## Elastic constant C12 of ZnS (wurtzite) as a function of pressure

Question: at which pressure does the elastic constant C12 of ZnS (wurtzite) reach 93.27 GPa, within 2.00 GPa? The answer is obtained from PET-OMAD-S calculations in UPET 0.3.1. Calculations are available only at 0, 2.5, 5 and 7.5 GPa.

The search begins at 0 GPa with a result of 56.33 GPa. The value from the first run, taken at the outermost setting, was too low. This left one side of the range open, and 5 GPa was tried next, with the result 79.75 GPa. A straight line through the last two results puts the target near 7.9 GPa. At 7.5 GPa, the nearest setting available, the value is 93.01 GPa. This meets the target within the tolerance. No further runs were made.

Runs are tabulated below in the sequence in which they were performed.

\begin{tabular}{lr}
\hline
pressure (GPa) & C12 (GPa) \\
\hline
0 & 56.33 \\
5 & 79.75 \\
7.5 & 93.01 \\
\hline
\end{tabular}